We ask which of 13 crystals of space group Pm has a formation energy of -1.00 eV/atom, within 0.10 eV/atom. The formation energy is calculated with MACE-MPA-0+D3(BJ) in MACE, one candidate at a time.

For each candidate, the table below lists the volume per atom obtained in earlier calculations.

```
candidate     volume per atom (Å³)
Zr2TiPb3O9                   14.31
Lu2AlGaIn2N6                 11.37
MgZnCd2Se4                   26.64
Ti3Si3N8                     11.73
In8Te2Se5S                   31.23
Mo4Te6SeS                    23.20
BiSb3Te6                     32.18
Cd2Hg6Te6SeS                 33.17
Al6Ga2Te3Se5                 26.58
WMoSe2S2                     18.91
AlGaO3                        9.75
Bi2Sb2Te5S                   31.68
ScAl2InN4                    12.44
```

Earlier results for crystals of space group Pm show that those with a larger volume per atom mostly have a higher formation energy. This trend guides the choice among the candidates.

Starting with Bi2Sb2Te5S, we obtain a formation energy of -0.22 eV/atom.

This is too high, so a crystal with a smaller volume per atom is chosen next: Mo4Te6SeS, with a volume per atom of 23.20 Å³. It gives -0.39 eV/atom.

Being above the target, this result leads us to Zr2TiPb3O9, which has a smaller volume per atom of 14.31 Å³. The calculation returns -2.59 eV/atom.

A linear estimate from the last two results suggests a volume per atom near 20.74 Å³. The closest remaining candidate is WMoSe2S2, with 18.91 Å³, which yields -0.81 eV/atom.

The search can be summarised briefly. Its guiding rule and the values found so far indicate a volume per atom between 14.31 Å³ and 18.91 Å³ for the wanted crystal. No candidate left to try has a value in that window, and so the search concludes without a result. Across the four runs, the value nearest the mark was -0.81 eV/atom, obtained for WMoSe2S2.